Which of 9 crystals of space group P3m1 that contain nickel has a net spin moment per atom of 1.14 μB, within 0.05 μB? The net spin moment per atom is calculated with PBE in the unnamed plane-wave code, one candidate at a time.

From previous calculations, the volume per atom of each candidate is as follows.

| candidate | volume per atom (Å³) |
|---|---|
| FeCoNi | 11.20 |
| Co6Ni5Cu | 10.96 |
| CoNiPt | 12.85 |
| Al7Co4Ni3 | 12.85 |
| Co6Ni5Rh | 11.27 |
| Ni2Au4Pd3Sb3 | 20.18 |
| FeCo6Ni5 | 10.95 |
| V3Co2NiSi3 | 13.58 |
| MnCo6Ni5 | 10.87 |

Past results for crystals of space group P3m1 that contain nickel: where the volume per atom is larger, the net spin moment per atom is mostly smaller. Choosing candidates on that basis.

For Ni2Au4Pd3Sb3, taken first, the calculated net spin moment per atom is 0.08 μB.

That is below the target. Moved to a smaller volume per atom with V3Co2NiSi3, at 13.58 Å³. Result: 0.06 μB.

The result for V3Co2NiSi3 moved away from the target, against the rule of thumb, so volume per atom is not all that counts. Carrying on. Result below target. Next candidate FeCo6Ni5, whose volume per atom of 10.95 Å³ is smaller. It gives 1.30 μB.

The last two results, joined by a straight line, meet the target at a volume per atom of about 11.29 Å³. Of the remaining crystals, Co6Ni5Rh (11.27 Å³) is closest. It gives 1.19 μB.

This is the crystal sought (target 1.14 μB). Search stopped after four runs.